The task is to find the strain along [1-100] under uniaxial stress that brings the density of AlGa3In2N6 (P31m) to 6.010 g/cm³, within 0.009 g/cm³, with r2SCAN calculations in the unnamed plane-wave code. No settings other than -3, -1.5, 0, +1.5 and +3 % were accessible to the calculations.

At -1.5 %, the first run yields 6.134 g/cm³. The result is too high, and because stretching a crystal usually lowers its density, the search moves to +1.5 %, where the value is 6.048 g/cm³. A linear estimate from the last two runs puts the target near +2.8 %. The closest setting available is +3 %, which gives 6.010 g/cm³. The search thus ends after three runs, the target of 6.010 g/cm³ being met within the tolerance.